**Crystals of space group R-3c that contain oxygen screened by bulk modulus**

This experiment searches 9 crystals of space group R-3c that contain oxygen for a bulk modulus of 132 GPa, with a tolerance of 4 GPa. The bulk modulus of each candidate is obtained separately with PBEsol in Quantum ESPRESSO. For each candidate, the formation energy is already available from previous calculations, as follows.

```
candidate,formation energy (eV/atom)
LaAlO3,-3.42
MgSiO3,-2.62
Al2O3,-3.11
CdCO3,-1.41
AlInO3,-2.31
NaNO3,-1.06
ZnCO3,-1.50
MgCO3,-2.13
La2O3,-3.43
```

The choice is guided by earlier results for crystals of space group R-3c that contain oxygen: in most of them, a higher formation energy is accompanied by a lower bulk modulus.

The calculation of NaNO3, as first candidate, yields 29 GPa. Below target. Next: AlInO3, lower formation energy (-2.31 eV/atom). Result: 197 GPa. Too high. Moving to a higher formation energy, the search takes CdCO3, whose formation energy is -1.41 eV/atom, and obtains 103 GPa. A straight line through the last two results puts the target at a formation energy of about -1.69 eV/atom. Of the remaining candidates, ZnCO3 (-1.50 eV/atom) comes nearest, and it gives 131 GPa. This is the crystal that was sought, and the search ends.